The aim is to identify, among 11 crystals that contain selenium, a crystal whose maximum zone-centre phonon frequency without LO shift is 192.7 cm⁻¹ to within 8.0 cm⁻¹. Candidates are calculated one after another with vdW-DF-C09 using SIESTA 5.4.2.

Values of mean nearest-neighbour distance from earlier calculations are available for all candidates and are shown here.

```
candidate  structure  mean nearest-neighbour distance (Å)
Mg3TeSe2       I-4m2                               2.6356
CsKCdSe2       P-4m2                               3.0116
PtSe2      CdI2 type                               2.5443
GaSbTe2Se        R3m                               2.8645
AlGaSe5          I-4                               2.4892
GaInSe2         R-3m                               2.8562
Sb2Te2Se        R-3m                               3.0188
PtSnSeS3        P3m1                               2.5285
Sn2Se3S         Fmm2                               2.6128
CoPtSeO          R3m                               2.0583
In2SeS         P-6m2                               2.6096
```

For crystals that contain selenium, earlier results indicate that mean nearest-neighbour distance and maximum zone-centre phonon frequency without LO shift mostly move in opposite directions. Candidates with a larger mean nearest-neighbour distance are therefore expected to have a lower maximum zone-centre phonon frequency without LO shift. For Mg3TeSe2, the first crystal calculated, the maximum zone-centre phonon frequency without LO shift is 312.2 cm⁻¹. The value is above the target. Next comes a crystal with a larger mean nearest-neighbour distance: GaSbTe2Se, at 2.8645 Å. Its result is 190.0 cm⁻¹. This value lies within the tolerance, which identifies the crystal sought. The search stops after two runs.